Adjustment of the mean nearest-neighbour distance of Mg2ZnO3 (Immm) by biaxial strain in the (010) plane

This entry records the search for the biaxial strain in the (010) plane at which the mean nearest-neighbour distance of Mg2ZnO3 (Immm) reaches 2.0564 Å, within 0.0030 Å. Each run is a rigid-ion Morse calculation performed in LAMMPS 22 Jul 2025. Calculations are available only at the following settings: -2.4, -1.6, -0.8 and 0 %.

The initial setting is 0 %, and the corresponding result is 2.0988 Å. So far the result is too high. It is known that stretching a crystal usually moves its atoms apart. The search therefore moves to -1.6 %, which yields 2.0660 Å. A linear estimate based on the last two results places the target near -2.07 %. The closest setting that can be used is -2.4 %, and it yields 2.0496 Å. Although the target of 2.0564 Å lies between the results for -2.4 % and -1.6 %, two adjacent settings, neither result is within the tolerance, and no further setting remains. Of the two, -2.4 % is closer, with 2.0496 Å. A linear estimate places the target at about -2.07 %.

A complete list of the runs, arranged in the order in which they were made, is given in the table below.

| strain (%) | mean nearest-neighbour distance (Å) |
|---|---|
| 0 | 2.0988 |
| -1.6 | 2.0660 |
| -2.4 | 2.0496 |